**A target electronic permittivity among crystals that contain caesium**

Which of 15 crystals that contain caesium has an electronic permittivity of 2.995, within 0.090? The electronic permittivity is calculated with PBEsol in VASP, one candidate at a time.

Earlier calculations already give the band gap of each candidate. The table below lists them.

```
candidate	structure	band gap (eV)
Cs3RbF4	Im-3m	6.1
CsRb3O4	C2	1.8
Cs3Sb2Cl9	P321	2.2
Cs3AlF6	Fm-3m	6.5
CsCdCO3F	P-6m2	1.4
Cs2SrV4O12	P4/mmm	2.6
CsKPdF6	F-43m	2.3
CsSrH3	cubic perovskite	2.5
CsTiTlF6	P3m1	4.1
CsRbS3	Cmc2_1	1.4
CsNaF2	P4/mmm	3.9
Cs2TeI3Cl3	Fmm2	1.6
CsRbTl2Cl6	F-43m	0.7
Cs2NaLaBr5Cl	I4mm	4.3
CsMo2BO8	P-3m1	3.4
```

In earlier results for crystals that contain caesium, those with a larger band gap mostly had a lower electronic permittivity. This rule shapes which candidate comes next. First up is CsCdCO3F, with a result of 3.149. The result is too high. The next pick is CsRb3O4, with a larger band gap of 1.8 eV. It returns 2.916. It lies within the tolerance, so this is the crystal that was sought. The search took two runs.